## Which biaxial strain in the (0001) plane gives Li2HfMoO6 (R3) the wanted strain normal to the plane

At which biaxial strain in the (0001) plane does the strain normal to the plane of Li2HfMoO6 (R3) reach 0.43 %, within 0.04 %? This is answered with PBEsol calculations in Quantum ESPRESSO. The accessible settings are limited to -1.6, -0.8, +0.8 and +1.6 %, and no intermediate values can be run.

A first run at +0.8 % yields −0.18 %. Physically, a crystal that is stretched in a plane usually gets thinner across it. The value so far being too low, the next run uses −1.6 % and produces 0.45 %. This is within the tolerance of the target, and the search ends. An interpolation between the runs places exactly 0.43 % at about −1.524 %.